## Which biaxial strain in the (110) plane gives SrCaCu2O4 (P4/mmm) the density we want?

At which biaxial strain in the (110) plane does the density of SrCaCu2O4 (P4/mmm) reach 5.260 g/cm³, to within 0.010 g/cm³? Calculations with PET-OMat-S in UPET can answer that. Here the choice is restricted: a run can be set up at -3, -2, -1 and 0 %, but nowhere else.

The search opens at 0 %, with a result of 5.180 g/cm³. It is well established that stretching a crystal usually lowers its density. Given that the current value is too low, −2 % is the natural next choice, and it yields 5.345 g/cm³. Drawing a straight line through the last two results points to roughly −1.0 %. The closest setting on offer, −1 %, yields 5.261 g/cm³. With that, the target of 5.260 g/cm³ is met within the tolerance after three runs.